The aim is to find the biaxial strain in the (0001) plane at which MgZnSeS (P3m1) has a longitudinal speed of sound of 4.911 km/s, to within 0.005 km/s. The runs use PBEsol in Quantum ESPRESSO 7.5. Only the settings -1.5, -1, -0.5 and 0 % are available, so the search is limited to these values.

The first run, at -1.5 %, gives 4.947 km/s. The value from the first run, made at the extreme setting, is too high. With only one direction left, we take -1 % next. The result is 4.921 km/s. This moved in the right direction, though not far enough. The next run is further on, at 0 %, and gives 4.865 km/s. The results at -1 % and 0 % enclose the target. Next comes -0.5 %, between them, which gives 4.894 km/s. Between the neighbouring settings -1 % and -0.5 % lies the target of 4.911 km/s, and neither result is within the tolerance. The nearest is -1 %, at 4.921 km/s. Linear interpolation between the two results places the target at roughly -0.81 %.